The task is to pick from 13 films with (110) faces one whose electron affinity is 3.283 eV, to within 0.100 eV. I run PBEsol calculations in VASP 6.6.1 for one candidate after another.

For each candidate I already know the band gap from earlier calculations:

```
candidate,crystal structure,film,band gap (eV)
AlGaInP3(110),C222_1,10.6 Å,0.7
SrTe(110),–,"9 Å, Sr at the surface",1.6
BPC2(110),–,"11 Å, B at the surface",0.4
AlN(110),zinc blende,6.2 Å,2.5
TiNiSn(110),half-Heusler,4.1 Å,0.2
Pb3TeSe2(110),I4/mmm,6.2 Å,0.9
NaSi2N3(110),Cmc2_1,14.3 Å,3.2
PbSe(110),rock salt,13.1 Å,0.7
Cs2RbI3(110),I4/mmm,3.8 Å,3.9
SiGe(110),zinc blende,"5.9 Å, H-capped",1.4
Sb2AsS2(110),C2/m,11.0 Å,0.3
CdS(110),zinc blende,12.5 Å,1.5
SnSeS(110),I4_1md,10.6 Å,0.5
```

Earlier results for films with (110) faces show that those with a larger band gap mostly have a smaller electron affinity. I use this to choose the next candidate.

My first choice is SnSeS(110), which gives 5.278 eV.

To bring the value down I need a larger band gap, so I calculate AlN(110) (2.5 eV) and find 3.307 eV.

With this I have found the crystal for the target of 3.283 eV after two runs.